The task is to find, among 11 crystals of space group Pm, one with a maximum zone-centre phonon frequency without LO shift within 30.00 cm⁻¹ of 910.08 cm⁻¹. Each candidate requires a separate PET-MAD-S 1.6 calculation in UPET.

The mean nearest-neighbour distance of each candidate is known from earlier calculations and is listed below.

| candidate | mean nearest-neighbour distance (Å) |
|---|---|
| Sn2CN4 | 1.76 |
| Ti3MoSi4 | 2.45 |
| Ti3VB4 | 2.06 |
| Cu2Ag3PdSn2 | 2.75 |
| Si7Ge | 2.36 |
| Al7GaP8 | 2.37 |
| Pt2Te2SeS | 2.55 |
| Zr4HfTi3Si8 | 2.54 |
| ZrTaSiGe | 2.58 |
| Al2GaIn5Sb2N6 | 2.11 |
| WSiC2 | 1.91 |

The choice is guided by earlier results for crystals of space group Pm, in which a larger mean nearest-neighbour distance was mostly accompanied by a lower maximum zone-centre phonon frequency without LO shift.

1. Ti3VB4 is calculated first. Its maximum zone-centre phonon frequency without LO shift is 733.11 cm⁻¹.
2. Since the value lies below the target, WSiC2 is chosen for its smaller mean nearest-neighbour distance of 1.91 Å. It yields 902.74 cm⁻¹.

This crystal is the one sought, and the search ends after two runs.